To find the biaxial strain in the (0001) plane at which Ca2BrN (R-3m) has a volume per atom of 21.219 Å³ within 0.040 Å³, runs at several settings are calculated with SevenNet-0 in SevenNet. Calculations are available only at 0, +0.75, +1.5 and +2.25 %.

The first run, at 0 %, gives 20.763 Å³. The value found up to this point is too low. Stretching a crystal usually gives it more volume, so the search moves to +0.75 %, where the result is 20.996 Å³.

A linear estimate from the two latest runs gives about +1.47 %. Running at +1.5 %, the closest available setting, yields 21.232 Å³. The target is reached within the tolerance, and the search finishes here.

The table below lists all of these runs in the order in which they were made.

```
strain (%)  volume per atom (Å³)
0                         20.763
0.75                      20.996
1.5                       21.232
```